Finding the share of Zn replaced by Mg at which Zn6TeSe3S2 (Pm) reaches a target density

Question: at which share of Zn replaced by Mg does the density of Zn6TeSe3S2 (Pm) reach 4.71 g/cm³, within 0.10 g/cm³? Calculations with PBEsol in VASP 6.6.1 answer it. Runs are possible only at 0, 16.7, 50, 83.3 and 100 %.

At 100 %, the first result is 3.07 g/cm³.

The first run uses the setting at one end of the range and gives a value that is too low. Only settings on one side remain, so 50 % comes next. It gives 4.02 g/cm³.

A straight line through the last two results puts the target at roughly 14 %. At 16.7 %, the nearest setting available, the value is 4.74 g/cm³.

This meets the target of 4.71 g/cm³ within the tolerance, and the search stops.